Using SIESTA with LDA, the workflow calculates the band gap of 10 crystals that contain aluminium one by one until it finds a value of 0.83 eV, within 0.07 eV. Each candidate's mean nearest-neighbour distance has been calculated before, and the table below summarizes these results.

\begin{tabular}{lrr}
\hline
candidate & structure & mean nearest-neighbour distance (Å) \\
\hline
AlIn3N4 & Pmc2\_1 & 2.01 \\
TaAlW5Mo & R3m & 2.69 \\
NbAlO4 & C2/m & 1.85 \\
Al3CoNiCu & Amm2 & 2.44 \\
Al3Ga4As7 & P1 & 2.45 \\
Al4CoNiRu2 & R-3m & 2.49 \\
Al5B2Sb2As5 & R3m & 2.34 \\
Al2HgS4 & spinel & 2.42 \\
Al2CuGeTe5 & P3m1 & 2.74 \\
Al4Ni2AgRu & P4/mmm & 2.53 \\
\hline
\end{tabular}

For crystals that contain aluminium, a larger mean nearest-neighbour distance has mostly been found together with a smaller band gap in earlier results. The search uses this to decide which candidate to calculate next.

Beginning with Al2CuGeTe5, the workflow obtains a band gap of 0.00 eV. Since the result lies below the target, a crystal with a smaller mean nearest-neighbour distance is taken next: Al4Ni2AgRu, at 2.53 Å, which gives 0.00 eV. The result falls short of the target, so the search moves to Al5B2Sb2As5, whose mean nearest-neighbour distance of 2.34 Å is smaller. It gives 0.79 eV. The calculation for Al5B2Sb2As5 gives 0.79 eV, which meets the target. In total, three runs were needed.